### Crystals of space group P-43m: screening by transverse speed of sound

This section searches 8 crystals of space group P-43m for one whose transverse speed of sound is 2.520 km/s, within 0.100 km/s. Each candidate is calculated separately with SevenNet-0 in SevenNet.

The candidates and their mean nearest-neighbour distances, taken from earlier calculations, are as follows.

| candidate | mean nearest-neighbour distance (Å) |
|---|---|
| V4Fe4BiSb3 | 2.510 |
| GeC7 | 1.613 |
| Ge3C5 | 1.756 |
| Si5Ge3 | 2.389 |
| Ti4NiPt3Ge4 | 2.508 |
| GaB3P4 | 2.037 |
| ZnCd3O4 | 2.095 |
| SiGe7 | 2.453 |

Among crystals of space group P-43m, earlier calculations indicate that those with a larger mean nearest-neighbour distance generally have a lower transverse speed of sound, and the selection was made on this basis. The first calculation, for GeC7, yields a transverse speed of sound of 6.590 km/s. The value exceeds the target. The next candidate therefore has a larger mean nearest-neighbour distance: Si5Ge3, at 2.389 Å, which gives 3.224 km/s. The result lies above the target, so Ti4NiPt3Ge4, whose mean nearest-neighbour distance is larger at 2.508 Å, is calculated next. It yields 1.649 km/s. By a straight line through the last two points, the target corresponds to a mean nearest-neighbour distance of about 2.442 Å. SiGe7, with 2.453 Å, is the closest of the remaining crystals and gives 1.933 km/s. Within the set of candidates, the search produced no match. According to the results and the rule governing the search, a mean nearest-neighbour distance between 2.389 Å and 2.453 Å would be required. No untried candidate has a value in this interval. The result closest to it was 1.933 km/s, for SiGe7.